# Biaxial strain in the (0001) plane required for a target band gap in Rh2O3 (R-3c)

Calculations with HSE06@PBE, carried out in GPAW, were used to determine the biaxial strain in the (0001) plane at which the band gap of Rh2O3 (R-3c) equals 1.892 eV within 0.009 eV. Before the present calculations, each structure was relaxed with PBE. Results exist for the settings -0.8, 0, +0.8 and +1.6 % only. Intermediate settings were not computed.

At 0 %, the initial calculation yields 1.973 eV.

The value is higher than required. A second run, at +1.6 %, is needed to see which way it changes, and it gives 1.814 eV.

A linear estimate from the last two results places the target near +0.82 %. The closest setting, +0.8 %, gives 1.893 eV.

The result is close enough to 1.892 eV, so no further runs are needed. The search took three runs.